At which strain along [001] under uniaxial stress does TiCrN2 (P4/mmm) reach a mean nearest-neighbour distance of 2.0742 Å, to within 0.0030 Å? This is settled by PET-OMat-S calculations run in UPET. We can run at -3, -2, -1 and 0 %, with nothing in between.

Starting point -3 % yields 2.0327 Å. Because stretching a crystal usually moves its atoms apart, a value that is too low means stepping toward -1 %. Result: 2.0746 Å.

This meets the tolerance. Search finished. An exact 2.0742 Å would lie at roughly -1.02 %, by interpolation between the runs.